Here is how I found the biaxial strain in the (110) plane at which TiTaRu2 (P4/mmm) has a Fermi velocity of 3.381 ×10⁵ m/s, to within 0.020 ×10⁵ m/s. All runs were done with optB88-vdW in CP2K 2026.2. For the structures, I took the ones previously relaxed with PBEsol. The settings open to us are -2, -1, 0, +1 and +2 %, and no other values can be run.

To begin with I tried +2 %, which gave 3.605 ×10⁵ m/s. Since the starting run sat at the extreme end of the range and its result was already too high, the search could only move the other way. I tried 0 % next and got 3.467 ×10⁵ m/s. A linear estimate from the last two runs gives roughly −1.2 %, and since −1 % is the nearest available setting, I ran that and obtained 3.376 ×10⁵ m/s. Since this lies within the tolerance, the search was complete after three runs.